Adjusting share of Si replaced by As to reach a chosen lattice parameter b in Si5Ge (Imm2)

The lattice parameter b of Si5Ge (Imm2) should come to 11.6851 Å (tolerance 0.0060 Å). The share of Si replaced by As is varied, and each setting is calculated with PET-OMat-S in UPET 0.3.1. Runs can be done only at 0, 4, 10 and 20 %.

At 20 % the result is 11.8188 Å. With the first run at the end of the range and the result too high, the search can only go one way. 10 % comes next and gives 11.7300 Å. Drawing a straight line through the two latest results points to roughly 4.9 %. At 4 %, the nearest setting, the value is 11.6984 Å. The last two runs, joined by a straight line, put the target near 1.5 %. Next is 0 %, the nearest available, with 11.6829 Å. Close enough to 11.6851 Å. Stopped after four runs.